# Dependence of the density of states near the Fermi level of Al4NiRhIr2 (P4mm) on biaxial strain in the (001) plane

The question addressed here is at which biaxial strain in the (001) plane the density of states near the Fermi level of Al4NiRhIr2 (P4mm) reaches 0.360 states/eV per atom, within 0.004 states/eV per atom. It is answered by PBE calculations in Quantum ESPRESSO. Within the present scheme, calculations are possible exclusively at 0, +0.75, +1.5 and +2.25 %.

A first calculation at 0 % gives 0.414 states/eV per atom. The search began at an extreme of the available settings. The value obtained there was too high, which leaves only settings on one side. Of these, +1.5 % is taken next and gives 0.357 states/eV per atom. The target, 0.360 states/eV per atom, is thus reached within the tolerance after two runs. From interpolation between the calculated points, a value of exactly 0.360 states/eV per atom corresponds to about +1.421 %.